# The biaxial strain in the (0001) plane at which MoSeS (P-6m2) attains a given density

For MoSeS (P-6m2), the aim is a density of 6.21 g/cm³, within 0.01 g/cm³, by adjusting the biaxial strain in the (0001) plane. Each run is calculated with PBE+D3(BJ) in VASP. Runs could be performed at -2.4, -1.6, -0.8 and 0 % and at no other settings.

Starting at −1.6 %, the result is 6.38 g/cm³. Since stretching a crystal usually lowers its density and the present value is too high, 0 % is the natural next setting. It yields 6.21 g/cm³. This falls within the tolerance, which concludes the search.